At which pressure does the mean nearest-neighbour distance of Sc2SeO2 (I4/mmm) reach 2.2285 Å? A deviation of 0.0020 Å is allowed. The runs use PBEsol in VASP 6.6.1. The settings at which a calculation may be performed are restricted to 0, 3, 6 and 9 GPa.

The first result is 2.2714 Å. It comes from the run at 0 GPa. So far the result was too high. It is known that pressure usually brings the atoms closer together. That pointed to 6 GPa as the next setting. The run gave 2.2419 Å. A linear estimate from the last two runs points to about 8.7 GPa. The run at 9 GPa is the nearest possible. Its value is 2.2292 Å. The target is 2.2285 Å, and this is within the tolerance. We stop here.